Our task is to find the strain along [001] under uniaxial stress that brings the band gap of Al2SiO5 (P-1) to 5.34 eV, within 0.01 eV. Each trial is a calculation with PBE, run in VASP 6.6.1. The choice is restricted. Runs are possible at 0, +1, +2 and +3 %, and not at values in between.

We start at +2 %. The result is 5.26 eV.

That is too low. One run does not show which way to go, so a second run follows at +1 %. It gives 5.34 eV. That is close enough to 5.34 eV, and we can stop here.